## Adjusting pressure to reach a specified density in CaO (rock salt)

Which pressure gives CaO (rock salt) a density of 3.49 g/cm³, to within 0.02 g/cm³? This is determined by calculations with PBE+D3(BJ) in SIESTA. The available settings are 0, 3, 6 and 9 GPa, and runs at any other setting are not possible.

The search begins at 9 GPa, which gives 3.61 g/cm³. Pressure raises the density. With the value too high, 3 GPa is the next setting, and it yields 3.46 g/cm³.

The target lies between the results at 3 GPa and 9 GPa, so the next run is at 6 GPa. It gives 3.54 g/cm³. The search ends without a match. Interpolating linearly between 3 GPa and 6 GPa puts 3.49 g/cm³ near 4.1 GPa, but no available setting lies there. 3 GPa comes closest, at 3.46 g/cm³.